Which value of the biaxial strain in the (001) plane brings HfNb3O8 (Immm) to the wanted volume per atom

My goal was a volume per atom of 11.65 Å³ for HfNb3O8 (Immm), within 0.03 Å³, by adjusting the biaxial strain in the (001) plane. I did the calculations in Quantum ESPRESSO 7.5 at the PBE level. Of all the settings, only -3, -2, -1 and 0 % are open to me for runs.

I started at 0 % and got 12.19 Å³. The last result was too high, and since stretching a crystal usually gives it more volume, -2 % was the sensible next setting. That run gave 11.83 Å³.

A straight line through the last two runs reaches the target at about -3.0 %. The nearest setting I could use was -3 %, and it gave 11.64 Å³. Close enough to the target, so I stopped here.